We want the biaxial strain in the (0001) plane at which MoTeSe (R3m) has a volume per atom of 22.340 Å³, within 0.040 Å³. To find it, runs are made with PBE+D3(BJ) in VASP 6.6.1. The choice of settings is limited to 0, +1, +2 and +3 %, and no further values can be calculated.

The search starts at 0 %. The result there is 21.755 Å³.

So far the result is too low. Given that stretching a crystal usually gives it more volume, the setting on the side indicated is +2 %, and it yields 22.339 Å³. The value lies inside the tolerance, so the search finishes with two runs.